Search for the biaxial strain in the (111) plane that brings the minimum direct gap of MgTe2 (Pa-3) to 1.046 eV, within 0.004 eV. The values are calculated with PBEsol in FLEUR. The crystal structures were relaxed beforehand with a different method, PBE. Only the following settings are available: -1.5, -0.75, 0, +0.75 and +1.5 %.

The first run is at -1.5 %. It gives 1.038 eV.

The first run used a setting at one end of the range. Its result was too low. Only settings on one side remain. The next run uses -0.75 % and gives 1.057 eV.

No setting meets the tolerance. -1.5 % and -0.75 % are neighbouring settings. The target 1.046 eV lies between their results, but neither result is close enough. The closer one is -1.5 %, with 1.038 eV. A straight line between the two results reaches the target at about -1.18 %.